Which of 14 crystals that contain carbon has a band gap of 4.683 eV, within 0.200 eV? The band gap is calculated with PBE+D3 in Quantum ESPRESSO 7.5, one candidate at a time. All geometries come from an earlier relaxation with PBEsol.

For every candidate the mean atomic mass is known in advance:

| candidate | structure | mean atomic mass (u) |
|---|---|---|
| GeSn4C3 | Amm2 | 72.94 |
| Si3GeC4 | Amm2 | 25.62 |
| BaCO3 | R3m | 39.47 |
| Si2SnC3 | Cmc2_1 | 35.15 |
| Si2CO6 | C222 | 18.24 |
| Na2Mg2SeC | Pmm2 | 30.93 |
| KCaCO3F | P-6m2 | 22.60 |
| Si3PbC4 | Amm2 | 42.44 |
| BaCO3 | R32 | 39.47 |
| BaCO3 | P6_3/mmc | 39.47 |
| Si3SnC4 | Amm2 | 31.38 |
| CO2 | P4_12_12 | 14.67 |
| GePb4C3 | Amm2 | 117.18 |
| Si4GeC3 | Amm2 | 27.63 |

Earlier results for crystals that contain carbon suggest that a higher mean atomic mass usually comes with a smaller band gap. The search uses this.

CO2 comes first. Its band gap is 6.648 eV. Too high. Next comes Si2SnC3, with a higher mean atomic mass of 35.15 u. Result: 2.486 eV. By a straight line through the two latest results, the target lies near a mean atomic mass of 24.34 u. Si3GeC4, at 25.62 u, is nearest and gives 1.386 eV. The result for Si3GeC4 moved away from the target, against the rule of thumb. So the mean atomic mass is not all that counts. The search continues. Since the value is too low, Si2CO6 is tried next for its lower mean atomic mass of 18.24 u. It gives 6.064 eV. A linear estimate from the last two results gives a mean atomic mass of about 20.42 u. The closest remaining candidate is KCaCO3F, with 22.60 u. It gives 4.498 eV. That matches 4.683 eV within the tolerance. The search stops after five runs.